For Si3Ge (R3m), the mean nearest-neighbour distance is to be brought to 2.3666 Å, within 0.0030 Å, by choosing the biaxial strain in the (0001) plane. Calculations with PET-OMat-S in UPET 0.3.1 at different settings settle the question. Calculations are available only at -3, -1.5, 0, +1.5 and +3 %, so the answer has to be chosen from among these settings.

A first calculation at 0 % yields 2.3791 Å. The result up to now is too high. It is known that stretching a crystal usually moves its atoms apart, so the setting should be changed in that sense, and we therefore try -1.5 %, obtaining 2.3659 Å. This meets the target of 2.3666 Å: at -1.5 % the result is 2.3659 Å, after two runs in all.